Tuning the minimum direct gap of In6WO12 (R-3) through the biaxial strain in the (0001) plane

The aim of this part of the work was to locate the biaxial strain in the (0001) plane for which the minimum direct gap of In6WO12 (R-3) equals 1.98 eV within a tolerance of 0.01 eV. The calculations were carried out with PBEsol in VASP 6.6.1. Since runs are possible only at 0, +1.5, +3 and +4.5 %, the answer is restricted to these values.

We began at 0 %, where the calculation yields 2.13 eV.

With the first run at the edge of the range giving too high a value, the search could continue in one direction only, and the run at +3 % then gave 1.98 eV.

This value lies within the tolerance, so the search was complete after two runs.